Here we search among 10 crystals of the Cu3Au type for one with a density of 10.8 g/cm³, within 0.4 g/cm³. Each candidate is calculated in turn with PBEsol+D3(BJ)+ATM in GPAW 26.7.0. The table below lists the known mean atomic mass of each candidate.

| candidate | mean atomic mass (u) |
|---|---|
| MnPt3 | 160.04 |
| Fe3Ge | 60.04 |
| NiPt3 | 160.98 |
| Al3Cu | 36.12 |
| Ni3Si | 51.04 |
| AlCu3 | 54.41 |
| In3Sb | 116.55 |
| Pt3Sn | 175.99 |
| Rh3Ir | 125.24 |
| TiRh3 | 89.15 |

For crystals of the Cu3Au type, earlier results suggest that the density is mostly higher where the mean atomic mass is higher. We let this guide the search.

Starting with NiPt3, we get 19.4 g/cm³. To bring the result down, we choose TiRh3, whose mean atomic mass is lower at 89.15 u. The calculation gives 10.9 g/cm³. So this is the crystal in question, and no further candidates need to be checked.